# How I found the strain along [010] under uniaxial stress for a chosen mean nearest-neighbour distance in Si4GeC5 (Cm)

To find the strain along [010] under uniaxial stress that brings the mean nearest-neighbour distance of Si4GeC5 (Cm) to 1.8901 Å (within 0.0010 Å), I ran a series of PET-OMAD-S calculations in UPET 0.3.1. The only settings I can do runs at are -1.5, 0, +1.5 and +3 %.

First I tried 0 %. That gives 1.8921 Å.

The current value is too high. I went to −1.5 % because stretching a crystal usually moves its atoms apart, and that run returned 1.8864 Å.

So the search ends without a match. The neighbours −1.5 % and 0 % straddle 1.8901 Å, and neither is close enough. I would report 0 %, which gave 1.8921 Å, and note that a linear estimate places the target near −0.5 %.